At which biaxial strain in the (0001) plane does the mean nearest-neighbour distance of K2PtC2 (P-3m1) come to 2.146 Å, within 0.002 Å? This is answered with calculations using PBE in GPAW. At settings other than -2, -1, 0, +1 and +2 %, no runs could be done.

The first run, at 0 %, gives 2.122 Å. Up to this point the value was too low. It is known that stretching a crystal usually moves its atoms apart, so the search moved to +2 % and obtained 2.147 Å.

The difference from the target is within the tolerance, and the search was complete after two runs. If the runs are interpolated, the setting for exactly 2.146 Å is about +1.92 %.